### Selecting from crystals that contain tantalum by formation energy

Sought: a crystal among 9 crystals that contain tantalum with a formation energy of −1.44 eV/atom, to within 0.06 eV/atom. Calculations use AM05 in SIESTA, one candidate after another.

Each candidate's mean nearest-neighbour distance is known from earlier calculations and appears in the following table.

\begin{tabular}{lrr}
\hline
candidate & structure & mean nearest-neighbour distance (Å) \\
\hline
TaNb3N4 & C2 & 2.20 \\
TaPt2WTe8 & P2/m & 2.72 \\
TaInSe2 & P-6m2 & 2.69 \\
TaNb & Cmme & 2.84 \\
TaNbN2 & Pc & 2.20 \\
TaPbS2 & P6\_3/mmc & 2.58 \\
Ta3AlRu2 & P4/mmm & 2.73 \\
LiTaO3 & Cmcm & 1.91 \\
Ta3MoC4 & Pm-3m & 2.21 \\
\hline
\end{tabular}

For crystals that contain tantalum, earlier results show that the formation energy is mostly higher when the mean nearest-neighbour distance is larger, so the next candidate is chosen with that in mind.

1. The first calculation, for Ta3MoC4, gives −0.50 eV/atom.
2. That is too high, so a crystal with a smaller mean nearest-neighbour distance comes next: LiTaO3, with 1.91 Å. It gives −2.57 eV/atom.
3. Too low, so the search moves to a larger mean nearest-neighbour distance. TaNb3N4, at 2.20 Å, gives −1.44 eV/atom.

It is therefore the crystal that was sought, and no further candidates need checking.